This section determines the strain along [1-100] under uniaxial stress at which PtSe2 (CdI2 type) attains a density of 9.825 g/cm³, with a tolerance of 0.005 g/cm³. All runs use PBE+D3(BJ) in the unnamed code. Calculations can be run only at the settings -2.4, -1.2, 0, +1.2 and +2.4 %.

We begin at 0 %. The result is 9.886 g/cm³.

The value so far is too high. It is known that stretching a crystal usually lowers its density. The next setting is therefore +2.4 %, on the side this points to. It gives 9.828 g/cm³. This meets the target of 9.825 g/cm³ within the tolerance. The search stops after two runs.